Which of 10 crystals of space group R32 has a maximum zone-centre phonon frequency without LO shift of 697 cm⁻¹, within 20 cm⁻¹? We calculate the maximum zone-centre phonon frequency without LO shift one candidate at a time with PBEsol in Quantum ESPRESSO.

The candidates and their mean atomic mass, which is known in advance, are as follows.

| candidate | mean atomic mass (u) |
|---|---|
| Al2Ru3Mo3 | 80.63 |
| LaYAl2S6 | 47.41 |
| AlGaO3 | 28.94 |
| AlInO3 | 37.96 |
| AlGaS3 | 38.58 |
| LiBe2BO3F2 | 13.53 |
| VW2N3 | 76.77 |
| AlGaSe3 | 66.72 |
| TaV2N3 | 54.14 |
| SrTiAl2O6 | 28.54 |

In earlier results for crystals of space group R32, mean atomic mass and maximum zone-centre phonon frequency without LO shift mostly move in opposite directions: a higher mean atomic mass tends to mean a lower maximum zone-centre phonon frequency without LO shift.

First up is LaYAl2S6. Its maximum zone-centre phonon frequency without LO shift is 393 cm⁻¹. Too low. We move to SrTiAl2O6, whose mean atomic mass is lower at 28.54 u, and get 821 cm⁻¹. A linear estimate from the last two results points to a mean atomic mass near 34.01 u. Among those left, AlInO3 is closest with 37.96 u, and its result is 666 cm⁻¹. That is too low, so the next candidate should have a lower mean atomic mass: AlGaO3, with 28.94 u. It gives 699 cm⁻¹. With this result within the tolerance, we have found our crystal after four runs in total.